Goal: find the pressure at which GaAgTe2 (I-42d) has a minimum direct gap of 0.98 eV, within 0.01 eV. We use GLLB-SC calculations in GPAW. The structures used here come from an earlier relaxation with HSE06. The data set covers 0, 0.5, 1 and 2 GPa and no other settings.

The first run, at 0 GPa, gives 0.82 eV.

The first run used a setting at one end of the range. Its result was too low. Only settings on one side are left. The next run uses 0.5 GPa and gives 0.86 eV.

The last two runs give a linear estimate of about 2.00 GPa. The next run is at 2 GPa, the nearest available setting. It gives 0.98 eV.

The target is met within the tolerance. The search ends after three runs.